## Setting the mean nearest-neighbour distance of ZrHfN2 (P-6m2) by strain along [0001] under uniaxial stress

Target: a mean nearest-neighbour distance of 2.2976 Å, within 0.0009 Å, for ZrHfN2 (P-6m2). Setting varied: strain along [0001] under uniaxial stress. Method: PBE in VASP. Calculations are available only at 0, +1.2, +2.4 and +3.6 %.

Starting at 0 %, the value is 2.2788 Å.

So far the result is too low. Because stretching a crystal usually moves its atoms apart, the search moves to +2.4 %. The result there is 2.2913 Å.

A straight line through the two latest results meets the target near +3.6 %, so the next run uses +3.6 % and gives 2.2974 Å.

The value falls within the tolerance, and no further runs are needed.

The runs, in the order performed, are as follows.

<table>
<tr><th>strain (%)</th><th>mean nearest-neighbour distance (Å)</th></tr>
<tr><td>0</td><td>2.2788</td></tr>
<tr><td>2.4</td><td>2.2913</td></tr>
<tr><td>3.6</td><td>2.2974</td></tr>
</table>